Target maximum gap near the Fermi level of Si3SnO8 (Cmmm): search over share of O replaced by N

The share of O replaced by N at which the maximum gap near the Fermi level of Si3SnO8 (Cmmm) comes to 3.1 eV, within 0.2 eV, is sought. Calculations were performed with PBE+D3 in CP2K. Prior to these calculations, all structures were relaxed with LDA. No settings other than 0, 3.12, 6.25 and 12.5 % were considered in the calculations.

The search is started at 6.25 %, where 2.6 eV is obtained. This is too low, and the direction cannot be told from one run, so a second run is made at 12.5 %, giving 2.5 eV. As the last step led away from the target, 3.12 % is tried instead, on the other side, giving 2.7 eV. The last step went the right way but not far enough, so 0 %, further on, is taken next. It gives 3.6 eV. Between the neighbouring settings 0 % and 3.12 % the result passes through the target 3.1 eV, but neither setting gives a value within the tolerance. A straight line through the two results meets the target at about 1.7 %. The closer setting is 3.12 %, with 2.7 eV.

In the table below, the runs described above are given in chronological order.

```
share replaced (%)  max. gap near the Fermi level (eV)
6.25                                               2.6
12.5                                               2.5
3.12                                               2.7
0                                                  3.6
```